Finding a target minimum direct gap among crystals that contain fluorine

We are looking for a crystal among 11 crystals that contain fluorine whose minimum direct gap is 3.9 eV, give or take 0.2 eV. Each candidate is calculated separately with HSE06@PBE in GPAW 26.7.0. The crystal structures had been relaxed with PBE before these calculations.

The table below lists the mean atomic mass of each candidate, which is already known.

| candidate | structure | mean atomic mass (u) |
|---|---|---|
| Al4As3F3 | Cm | 38.97 |
| NaLiBi2F12 | R-3m | 42.24 |
| KCaF3 | cubic perovskite | 27.23 |
| Ba3Mg2CdB3O9F3 | R3 | 38.40 |
| KGaF4 | I4/mcm | 30.80 |
| Cs2PdI2F4 | C2/m | 78.00 |
| CsInBrF2 | Imm2 | 73.13 |
| CsCdF3 | cubic perovskite | 60.46 |
| CsLaNF | R3m | 76.21 |
| K2NaYF6 | Fm-3m | 30.41 |
| TlF | zinc blende | 111.69 |

Earlier results for crystals that contain fluorine show that those with a higher mean atomic mass mostly have a smaller minimum direct gap. We use this to guide the choice.

First we calculate KGaF4 and get 6.9 eV. We are above the target. The next crystal, CsCdF3, has a higher mean atomic mass (60.46 u) and gives 6.3 eV. Too high. We pick Cs2PdI2F4, whose mean atomic mass is higher at 78.00 u, and obtain 1.3 eV. The last two results give a linear estimate of about 68.88 u for the mean atomic mass. Of the crystals still left, CsInBrF2 is closest at 73.13 u. Its result is 4.2 eV. That is too high, so we move to a crystal with a higher mean atomic mass: CsLaNF, at 76.21 u. It gives 2.5 eV. The search stops here with no hit. Judging from the results and the selection rule, the mean atomic mass of the wanted crystal should lie between 73.13 u and 76.21 u, and no candidate left on the list has a mean atomic mass in that window. For reference, the nearest value came from CsInBrF2: 4.2 eV.